Screening crystals that contain carbon for a target effective electron mass

This entry searches 12 crystals that contain carbon for one with an effective electron mass of 1.020 mₑ, within 0.030 mₑ. Each candidate is calculated in turn with rev-vdW-DF2 in CP2K 2026.2.

From earlier calculations, the candidates have the following values of band gap.

```
candidate  structure  band gap (eV)
AuCSN            R3m          0.916
Ca2CdC3N6       C2/m          2.807
LiCSN            R3m          4.208
CaCd2C3N6       C2/m          2.494
SrAs2C          R-3m          0.704
SiSnC2         P-6m2          0.478
HfTiC2           R3m          0.309
SiSnC2         P-3m1          0.694
HfSiC2          P3m1          1.111
CO2         P4_12_12          6.543
SiC         wurtzite          2.385
SrCN2           R-3m          2.965
```

Earlier results for crystals that contain carbon show that those with a larger band gap mostly have a larger effective electron mass, which helps guide the choice. The first candidate is SiSnC2 (P-3m1), and its effective electron mass comes out as 0.277 mₑ. To bring the value up, a crystal with a larger band gap is needed. CO2, with a band gap of 6.543 eV, gives 1.003 mₑ. This is the crystal that was being looked for, so the search ends here.